We sought the pressure at which the volume per atom of Rb5AgTe3 (P-62m) reaches 41.438 Å³ to within 0.600 Å³, using MACE-MPA-0 calculations in MACE. Runs are available at 0, 1, 2 and 4 GPa and at no other settings.

At 0 GPa, the initial run gave a value of 50.138 Å³.

It is known that pressure lowers the volume per atom. With the current value too high, the search moved to 2 GPa, where the result was 41.810 Å³.

With this value inside the tolerance, the search was concluded.